Calculations with SCAN in GPAW 26.7.0 are used to determine the share of Se replaced by S at which MgSe (zinc blende) attains a density of 2.763 g/cm³, to within 0.060 g/cm³. Only the settings 0, 25, 50 and 100 % are open to calculation, which means that the value in question has to be located within this fixed set.

We begin at 0 %, where the calculation gives 3.273 g/cm³. The search began at an end of the available settings, where the result proved too high. With every remaining option on the opposite side, the natural next step was 50 %, and it produced 2.724 g/cm³. That is close enough to 2.763 g/cm³, so no further run is needed.